Among 9 crystals that contain tin, we look for an effective electron mass of 0.387 mₑ. A deviation of up to 0.010 mₑ is accepted. Candidates are calculated one by one with PBEsol, using GPAW.

Earlier calculations give the minimum direct gap of each candidate:

```
candidate           minimum direct gap (eV)
SnPbTeS (R3m)                          0.99
ZnSnBr6 (R-3)                          0.85
CaSn2PbO6 (P4mm)                       2.17
Rb2SnPbI6 (P4/mmm)                     0.52
Si2GeSnO8 (P3)                         3.44
GeSn3O8 (Pmmm)                         0.73
Na2SnSe3 (P-1)                         1.11
Si5SnC6 (P31m)                         2.30
Si3SnSe8 (P-4)                         1.59
```

We use a trend from earlier results. In crystals that contain tin, the effective electron mass is mostly larger when the minimum direct gap is larger. We calculate GeSn3O8 first. It gives 0.175 mₑ. This is too low. So the next crystal should have a larger minimum direct gap. We take CaSn2PbO6, with minimum direct gap 2.17 eV. It gives 0.258 mₑ. Too low. We move to a larger minimum direct gap and pick Si2GeSnO8, whose minimum direct gap is 3.44 eV. This gives 0.618 mₑ. From a straight line through the two most recent points, a minimum direct gap of about 2.63 eV is expected to meet the target. Among those left, Si5SnC6 (2.30 eV) is nearest, and its result is 0.387 mₑ. That matches the target. The search stops here.